### Searching tungsten-doped crystals for a target maximum gap near the Fermi level

We look for a crystal among 11 tungsten-doped crystals with a maximum gap near the Fermi level of 2.15 eV. A result within 0.10 eV counts. Each candidate is calculated on its own with r2SCAN+rVV10 in the unnamed plane-wave code.

The table below lists the change in volume per atom of each candidate. These values come from earlier calculations.

| candidate | crystal structure | defect | change in volume (%) |
|---|---|---|---|
| HfSiO4 | I4_1/amd | W-doped, cell of 48 atoms | 2.3 |
| LaVO4 | P2_1/c | W-doped, cell of 24 atoms | 1.1 |
| Sb2S3 | Pnma | W-doped, cell of 40 atoms | -0.9 |
| ZnSnP2 | I-42d | W-doped, cell of 32 atoms | -1.1 |
| MoS2 | P6_3/mmc | W-doped, +0.75% biaxial strain in the (0001) plane, cell of 24 atoms | 0.1 |
| Mo3Se4 | R-3 | W-doped, cell of 28 atoms | -0.2 |
| ZrSiO4 | I4_1/amd | W-doped, cell of 48 atoms | -0.5 |
| TiO2 | Pnma | W-doped, cell of 24 atoms | 1.1 |
| GeBi2Te4 | R-3m | W-doped, cell of 28 atoms | -1.6 |
| BiVO4 | I4_1/a | W-doped, cell of 24 atoms | 2.0 |
| GaSb | zinc blende | W-doped, cell of 32 atoms | 0.3 |

I used a trend from earlier results for tungsten-doped crystals. In these, a larger change in volume per atom mostly comes with a larger maximum gap near the Fermi level. The first candidate is W-doped GeBi2Te4. Its maximum gap near the Fermi level comes out as 0.39 eV. Since the result is too low, we look for a larger change in volume per atom. W-doped GaSb has 0.3 %. Its result is 0.27 eV. With W-doped GaSb, we got further from the target. This does not fit the rule of thumb. The change in volume per atom is only part of the story. The search continues. Since the result is too low, we look for a larger change in volume per atom. W-doped HfSiO4 has 2.3 %. Its result is 3.21 eV. The last two results give a linear estimate of about 1.6 % for the change in volume per atom. Among those left, W-doped BiVO4 is nearest, at 2.0 %. It gives 2.08 eV. The value is close enough to 2.15 eV. This crystal is the answer.